Calculations with WC in SIESTA determine at which pressure the minimum direct gap of HfSi3GeSnN8 (Pm) reaches 2.103 eV within 0.001 eV. Before the calculations, each structure was relaxed with PBE. Runs exist for 0, 1.5, 3, 4.5 and 6 GPa and for no other setting.

A first run at 0 GPa gives 2.014 eV.

The first run used an extreme setting and gave a value below the target, so only settings on one side remain. The next is 1.5 GPa, which gives 2.054 eV.

A straight line through the last two runs reaches the target at about 3.3 GPa. The nearest available setting, 3 GPa, gives 2.082 eV.

A linear estimate from the last two runs puts the target at about 4.1 GPa. The nearest setting available is 4.5 GPa, which gives 2.099 eV.

The step was in the right direction but too short. Going further, to 6 GPa, gives 2.106 eV.

No setting meets the tolerance. The target 2.103 eV lies between the results for the neighbouring settings 4.5 GPa and 6 GPa, and neither is close enough. The closest is 6 GPa, with 2.106 eV. Linear interpolation reaches the target at about 5.4 GPa.